**The lattice parameter a of CaAl2 (cubic Laves) as a function of share of Ca replaced by Zr: work so far**

Using r2SCAN in VASP, we search for the share of Ca replaced by Zr that brings the lattice parameter a of CaAl2 (cubic Laves) to 7.8309 Å, accepting any result within 0.0070 Å. The calculations can be done at 0, 6.25, 12.5 and 25 % and at no other settings.

Our first calculation was done at 0 %. It gives 7.9801 Å.

The first run already used the setting at the end of the range, and its value came out too high. Only settings on one side remain, so the next run used 12.5 %, which gave 7.9041 Å.

From a linear estimate through the last two points, the target lies near 24.5 %. We ran the closest available setting, 25 %, and obtained 7.8327 Å.

This result is inside the tolerance, so the search is complete.